### Which value of the biaxial strain in the (001) plane brings LaNbAlPbO6 (F-43m) to the wanted density

My goal was a density of 8.14 g/cm³ for LaNbAlPbO6 (F-43m), within 0.02 g/cm³, by adjusting the biaxial strain in the (001) plane. I did the calculations in UPET at the PET-MAD-S 1.6 level. Of all the settings, only -4.5, -3, -1.5 and 0 % are open to me for runs.

Starting at 0 %, I got a value of 7.75 g/cm³. The last result was too low, and since stretching a crystal usually lowers its density, -1.5 % was the sensible next setting. That run gave 7.88 g/cm³. The last two runs, joined by a straight line, point to about -4.5 %. I went with -4.5 %, the closest I could do, which gave 8.13 g/cm³. This meets the target of 8.14 g/cm³ within the tolerance, and I ended the search after three runs.